### Crystals of two elements: selection by maximum atomic spin moment

Question: which of 15 crystals of two elements has a maximum atomic spin moment of 1.53 μB, within 0.09 μB? The maximum atomic spin moment is calculated with revPBE in SIESTA 5.4.2, one candidate at a time. The crystal structures were relaxed beforehand with PBEsol.

From earlier calculations, the candidates have the following densities of states near the Fermi level:

```
candidate   structure  DOS within 0.2 eV of the Fermi level (states/eV per atom)
Ni6Pd            Immm                                                        1.6
AlCo             R-3m                                                        0.9
Fe3Pt          P4/mmm                                                        0.8
NiPt           P4/mmm                                                        1.4
Fe3Ni      Cu3Au type                                                        1.3
NiPt             R-3m                                                        1.4
FePd3      Cu3Au type                                                        0.8
Fe3Co          P4/mmm                                                        0.5
VO2          P4_2/mnm                                                        0.5
Ni3Cu          I4/mmm                                                        1.2
FeCo4          I4/mmm                                                        0.9
FeNi          WC type                                                        0.8
CoIr2       CdI2 type                                                        1.1
FePd          WC type                                                        0.9
CoCu2       CdI2 type                                                        0.7
```

For crystals of two elements, a higher density of states near the Fermi level has mostly gone with a smaller maximum atomic spin moment in earlier results, and the choice follows this.

Starting with Ni3Cu, the calculation gives 0.55 μB.

Since the value is too low, the next candidate has a lower density of states near the Fermi level: FeCo4, with 0.9 states/eV per atom. Result: 2.56 μB.

The last two results give a linear estimate of about 1.1 states/eV per atom for the density of states near the Fermi level. Among the rest, CoIr2 (1.1 states/eV per atom) is nearest. It gives 1.50 μB.

This crystal meets the target 1.53 μB, and the search ends.